At what share of Mo replaced by Ti does MoB2 (P6/mmm) reach a transverse speed of sound of 4.8 km/s, to within 0.1 km/s? Calculations with PBEsol in Quantum ESPRESSO can settle this. The choice is limited to 0, 33.3, 66.7 and 100 %, so any answer has to be one of those.

I started at 66.7 %, which gives 6.7 km/s.

Too high, but a single run doesn't show the trend. A second run at 33.3 % gives 5.4 km/s.

That step went the right way but not far enough, so the next run is further on, at 0 %. It gives 4.8 km/s.

The result is within the tolerance around the target, which ends the search after three runs.